Among 10 crystals that contain tantalum, we seek one whose Young's modulus equals 95.9 GPa within 20.0 GPa, evaluating the candidates one after another with PBE in the unnamed code.

For each candidate, the volume per atom has already been calculated, and these values are collected in the following table.

| candidate | volume per atom (Å³) |
|---|---|
| Ba2ScTaO6 (P4/mmm) | 14.288 |
| Ta3NbP4 (C2) | 15.905 |
| TaNbP2O10 (P4mm) | 12.446 |
| TaN (NiAs type) | 10.736 |
| TaVN2 (Imm2) | 9.863 |
| Sc2Ta2GaAs (F222) | 18.268 |
| Ta6CN5 (Amm2) | 11.633 |
| TaWS8 (P422) | 18.791 |
| TaMo3 (Fm-3m) | 16.296 |
| Ta6CN2 (P312) | 13.592 |

Earlier results for crystals that contain tantalum show that those with a larger volume per atom mostly have a lower Young's modulus, and this guided the choice of candidates.

Starting with Ta6CN2, the calculated Young's modulus is 386.5 GPa.

With the result too high, the search moves to Sc2Ta2GaAs, whose volume per atom of 18.268 Å³ is larger, and obtains 210.5 GPa.

To bring the result down, we choose a crystal with a larger volume per atom, TaWS8 at 18.791 Å³, which gives 103.6 GPa.

This crystal therefore meets the target of 95.9 GPa, which completes the search after three runs.